The target is a density of 5.885 g/cm³ for SnSiO4 (P2_1/c), with a tolerance of 0.004 g/cm³. The strain along [100] under uniaxial stress is varied between runs, each calculated with PET-OMAD-S in UPET 0.3.1. At settings other than -1, 0, +1 and +2 %, no runs could be done.

Starting at +1 %, one obtains 5.912 g/cm³. The current result is too high, and stretching a crystal usually lowers its density. This fixes the side on which the next setting is chosen. At +2 % the calculation gives 5.885 g/cm³. The deviation from the target is now within the tolerance, and the search is concluded.